The question is which pressure brings the band gap of InN (zinc blende) to 1.15 eV within 0.02 eV. It is answered by runs with B3LYP in VASP. Runs are possible only at 0, 5, 10 and 15 GPa.

The first run, at 0 GPa, gives 0.80 eV. The first run used an end setting. Its result is too low. So the remaining candidates all lie on one side. The run at 5 GPa comes next. It yields 0.94 eV. The direction was right, but the step was too small. The next run is at 10 GPa and gives 1.06 eV. Joined by a straight line, the last two runs reach the target at about 13.7 GPa. So the next run is at 15 GPa, the nearest setting available. It gives 1.16 eV. This lies within the tolerance. The search ends after four runs.